# A target ionisation energy among films that contain sulfur

Which of 12 films that contain sulfur has an ionisation energy of 5.460 eV, within 0.050 eV? The ionisation energy is calculated for one candidate at a time with PBE in the unnamed plane-wave code. For each candidate, the band gap is already known from previous calculations. The table below shows these values.

```
candidate          crystal structure                    film  band gap (eV)
Zn6Cd2TeS7(11-20)                  –  8 Å, Te at the surface            2.2
Ag4GeCS6(010)                     Cm                   5.9 Å            0.8
Li3PSe2S2(100)               P-42_1m                   6.2 Å            2.4
Cd3Hg2SeS4(11-20)                R3m                   6.4 Å            1.3
Ga2Ag2TeS3(110)                    –  8 Å, Te at the surface            1.7
Cu2GeS3(010)                      Cc                  11.3 Å            0.4
CuAsS(100)                      Pnma                  11.4 Å            0.2
CdHgS2(11-20)                    R3m                   4.2 Å            1.6
Al2CS(11-20)                     R3m                  10.4 Å            0.9
SnS2(110)                      I-42d                  10.9 Å            1.5
ZnHg4S5(11-20)                   R3m                   6.2 Å            1.1
TiS2(110)                     Pca2_1                  12.7 Å            0.6
```

The choice is guided by a trend seen in earlier results for films that contain sulfur. In these, the ionisation energy is mostly higher where the band gap is larger.

We begin with CuAsS(100), which gives 4.393 eV. Since the value is too low, the next candidate should have a larger band gap. For SnS2(110) (1.5 eV), the result is 6.571 eV. A linear estimate gives a band gap of about 0.8 eV for the target. Of the candidates left, Ag4GeCS6(010) lies closest, at 0.8 eV. It gives 5.428 eV. This value is close enough to the target of 5.460 eV. The search among the crystals ends here.